## Progress report: searching crystals of space group Cmmm for a chosen Fermi velocity

Which of the 15 crystals of space group Cmmm reaches a Fermi velocity of 3.646 ×10⁵ m/s, within 0.200 ×10⁵ m/s? We answer this by calculating candidates one at a time with PBE in Quantum ESPRESSO 7.5. Earlier calculations already give the volume per atom for every candidate. These values are collected here.

```
candidate  volume per atom (Å³)
Ni3Pd                    12.353
Cu3Rh                    12.596
VMoSi2                   13.781
MgCu3                    13.450
NbRe                     16.287
CoCu                     11.496
HfVSi2                   15.274
TaNb                     18.200
FeCoPt2                  13.779
VW                       14.795
NbMo                     16.771
GaMo3                    15.646
AlW                      15.435
FeCoNi2                  11.122
CoNi2Cu                  11.125
```

Among crystals of space group Cmmm, a larger volume per atom has mostly gone together with a higher Fermi velocity in earlier results. That trend helps decide which candidate to try next.

For the first candidate, TaNb, the result is 5.258 ×10⁵ m/s. That is too high, so the next candidate should have a smaller volume per atom. We chose NbRe, whose volume per atom is 16.287 Å³, and it gives 6.904 ×10⁵ m/s. Here the rule of thumb fails. NbRe moves away from the target, so more than the volume per atom matters. Since the value is too high, we picked Cu3Rh, which has a smaller volume per atom of 12.596 Å³. The result is 3.769 ×10⁵ m/s. That matches the target of 3.646 ×10⁵ m/s within the tolerance, and the search ends after three runs.